### Screening crystals of space group P-3m1 that contain oxygen for a target minimum direct gap

Which of 12 crystals of space group P-3m1 that contain oxygen reaches a minimum direct gap of 0.826 eV, within 0.090 eV? To answer this, I computed the minimum direct gap of one candidate at a time with r2SCAN in GPAW.

The formation energy of every candidate is known from earlier calculations and is given in the following table.

```
candidate,formation energy (eV/atom)
Sr3SeO2,-2.6136
KAlMo2O8,-2.4518
La2O3,-3.6769
LaLuAl2O6,-3.3740
Zr2TiO6,-3.4634
W2MoO9,-2.1667
Ba3SeO2,-2.4823
Ca3SeO2,-2.7076
Hf2SnO6,-3.0083
LaScAl2O6,-3.3407
Zr2HfO6,-3.7134
La2YScO6,-3.3734
```

Earlier results for crystals of space group P-3m1 that contain oxygen show that those with a higher formation energy mostly have a smaller minimum direct gap. I used this trend to guide the choice of candidates. I began with La2O3 and found a minimum direct gap of 4.356 eV. With the result too high, I selected W2MoO9, which has a higher formation energy of -2.1667 eV/atom. It yielded 0.831 eV. This agrees with 0.826 eV within the tolerance, so no further candidates needed to be examined.